I searched 10 aluminium-doped crystals for a substitution energy of -0.47 eV, allowing 0.09 eV. The calculations were made with r2SCAN in VASP, one candidate after another. From earlier calculations, the change in volume per atom of every candidate is already known. The values are as follows.

```
candidate  crystal structure                      defect  change in volume (%)
Au2Pb            cubic Laves  Al-doped, cell of 24 atoms                 -1.51
Ga5InP6                 P3m1  Al-doped, cell of 36 atoms                  0.09
Si3Sn                    R3m  Al-doped, cell of 28 atoms                 -1.49
Si3Ge5                  P3m1  Al-doped, cell of 32 atoms                  0.34
Cd4TeSe3                P3m1  Al-doped, cell of 32 atoms                 -0.04
HfVSi                 P4/nmm  Al-doped, cell of 24 atoms                  0.91
ZrSnSe2S2                 Cc  Al-doped, cell of 24 atoms                 -2.81
ZnGa2S4                  I-4  Al-doped, cell of 35 atoms                  1.67
In4AsP3                  R3m  Al-doped, cell of 32 atoms                 -1.44
C                    diamond  Al-doped, cell of 54 atoms                  3.41
```

For aluminium-doped crystals, earlier results indicate that the substitution energy is mostly higher where the change in volume per atom is larger. The choice of candidates followed this. The first calculation, for Al-doped HfVSi, gave 1.69 eV. As the value was too high, I moved to Al-doped Cd4TeSe3, whose change in volume per atom of -0.04 % is smaller. It gave 0.55 eV. A linear estimate from the last two results gives a change in volume per atom of about -0.89 %. The closest remaining candidate is Al-doped In4AsP3, with -1.44 %, which gave -0.56 eV. This is the crystal I was looking for, so the search ends here.